Which of the crystals that contain tungsten has the required density?

Among 8 crystals that contain tungsten, which one has a density equal to 10.43 g/cm³, to within 0.20 g/cm³? We answer this by calculating the density of candidates in turn, using PBEsol in the unnamed code.

We start from the following table, which gives the known mean atomic mass of each candidate.

| candidate | mean atomic mass (u) |
|---|---|
| W4Si7Ge (Imm2) | 83.72 |
| Zr3WMo2N6 (P3m1) | 61.12 |
| V2W (cubic Laves) | 95.24 |
| WPN (P3m1) | 76.27 |
| WMoGe (I-4m2) | 117.47 |
| Nb3W5 (R32) | 149.74 |
| Ta2WMo (Heusler) | 160.42 |
| Fe4WTeO12 (Cmmm) | 40.38 |

Earlier results for crystals that contain tungsten show that those with a higher mean atomic mass mostly have a higher density. We use this to guide the choice.

1. Starting with Ta2WMo, the calculation gives 16.24 g/cm³.
2. To bring the value down, we move to WPN, whose mean atomic mass of 76.27 u is lower. Its result is 10.43 g/cm³.

With this result we have found the crystal sought, and the search ends.